The volume per atom of ScTiCu2 (P4/mmm) as a function of biaxial strain in the (001) plane: work so far

The question for ScTiCu2 (P4/mmm) is at which biaxial strain in the (001) plane its volume per atom reaches 14.99 Å³, within 0.02 Å³. We answer it with PBEsol calculations in VASP. The setup allows runs at -3.6, -2.4, -1.2 and 0 % only, and nothing in between.

The first run, at −1.2 %, gives 15.13 Å³.

Our current value was too high. Physics helps here: stretching a crystal usually gives it more volume. That fixes the side of the next setting, −3.6 %, and the run there gave 14.88 Å³.

The last two runs define a straight line that crosses the target at about −2.5 %. At −2.4 %, the closest setting we can use, the result is 14.98 Å³.

This result is inside the tolerance, so the search is complete.